### LaPd2Ge2 (I4/mmm): adjusting strain along [100] under uniaxial stress to reach a prescribed volume per atom

Calculations with r2SCAN, performed in VASP, are used to determine the strain along [100] under uniaxial stress at which the volume per atom of LaPd2Ge2 (I4/mmm) equals 19.55 Å³ to within 0.01 Å³. Calculations are available only at the following settings: 0, +1, +2 and +3 %.

The first run, at 0 %, gives 19.47 Å³. So far the value is too low. It is known that stretching a crystal usually gives it more volume. The search therefore moves to +1 %, and the result is 19.55 Å³. This value satisfies the tolerance, and the search therefore ends.